# Finding the biaxial strain in the (111) plane that gives LaTe (rock salt) the wanted maximum zone-centre phonon frequency without LO shift

We want the biaxial strain in the (111) plane that brings the maximum zone-centre phonon frequency without LO shift of LaTe (rock salt) to 134.65 cm⁻¹, allowing 0.90 cm⁻¹ either way. Calculations with MACE-MPA-0 in MACE settle this. The workflow supports runs at -4.5, -3, -1.5 and 0 % and at no other settings.

At 0 %, the first run gives 132.95 cm⁻¹.

A first run at the outermost setting gave a value that was too low. The only way to go from there is toward the other end, so we tried -3 % next and got 141.29 cm⁻¹.

The runs at -3 % and 0 % fall on either side of the target, so we go to -1.5 % in between and obtain 137.28 cm⁻¹.

This one does not resolve. The target, 134.65 cm⁻¹, falls between the results for the neighbouring settings -1.5 % and 0 %, and both are outside the tolerance. 0 % is the closer of the two, giving 132.95 cm⁻¹. A straight-line estimate places the target at about -0.6 %.